Finding a crystal with a wanted minimum direct gap among crystals of space group R-3 that contain oxygen

Among 9 crystals of space group R-3 that contain oxygen, one with a minimum direct gap of 6.902 eV, within 0.200 eV, is sought. Candidates are calculated one at a time with LAK in VASP 6.6.1. The structures used here had earlier been relaxed with PBEsol.

The mean atomic mass of each candidate is already known:

| candidate | mean atomic mass (u) |
|---|---|
| Al3GaO6 | 24.67 |
| Li2NbSbO6 | 32.45 |
| TiZnO3 | 32.25 |
| SnPbBi2O6 | 83.99 |
| Na2MoSiO6 | 26.60 |
| Al2O3 | 20.39 |
| CdSnO3 | 55.82 |
| SrSnB2O6 | 32.39 |
| MgSnB2O6 | 26.06 |

The choice rests on earlier results for crystals of space group R-3 that contain oxygen, in which a higher mean atomic mass mostly comes with a smaller minimum direct gap.

The first candidate is SrSnB2O6, and its minimum direct gap comes out as 5.252 eV. Since the value is too low, Al2O3 follows, with its lower mean atomic mass of 20.39 u. The result is 6.949 eV. Its result matches the target of 6.902 eV within the tolerance, and the search stops after two runs.